In this section I try to find which of 12 crystals that contain lead has a Debye temperature of 220.56 K to within 20.00 K, calculating the Debye temperature of one candidate after another with LDA in GPAW 26.7.0.

From earlier calculations, the mean nearest-neighbour distance is available for every candidate, as shown in the following table.

```
candidate,mean nearest-neighbour distance (Å)
BaPbO3 (cubic perovskite),2.2912
LaPdPb2 (P4/mmm),3.2328
NbAlPb2O6 (Fm-3m),2.0793
Hg3PbF8 (Pm-3m),2.3868
TaPbNO2 (P4/mmm),2.1584
BaW2PbO8 (I-4),1.9086
YCdPb (half-Heusler),2.9595
CdPb2Se3 (P-3m1),2.9021
PbTiO3 (cubic perovskite),2.1045
PbTe (rock salt),3.1820
CsPbCl3 (cubic perovskite),2.9823
CsPbI3 (cubic perovskite),3.3190
```

Earlier results for crystals that contain lead show that those with a larger mean nearest-neighbour distance mostly have a lower Debye temperature, and this trend was used to guide the choice of candidates. The first candidate is BaPbO3, whose Debye temperature comes out as 391.45 K. Because the last result is too high, CdPb2Se3 was taken next, as its mean nearest-neighbour distance of 2.9021 Å is larger, and the calculation gives 199.58 K. Since the result is too low, I chose a crystal with a smaller mean nearest-neighbour distance next, namely Hg3PbF8 (2.3868 Å), and it gives 218.22 K. This value is sufficiently close to the target, so this crystal is the one the search was aiming for.